### The biaxial strain in the (0001) plane that gives Si3Ge5C2 (R3m) a chosen density

The task is to find the biaxial strain in the (0001) plane that brings the density of Si3Ge5C2 (R3m) to 4.62 g/cm³, within 0.02 g/cm³. Each run uses PBEsol in VASP. Runs are possible at -3, -1.5, 0, +1.5 and +3 % only.

Starting at 0 %, the calculation gives 4.53 g/cm³. So far the result is too low, and stretching a crystal usually lowers its density. The next run therefore uses -3 % and yields 4.73 g/cm³.

A linear estimate from the last two runs puts the target near -1.3 %. The run at -1.5 %, the closest setting available, gives 4.63 g/cm³. With this result inside the tolerance, the search concludes after three runs.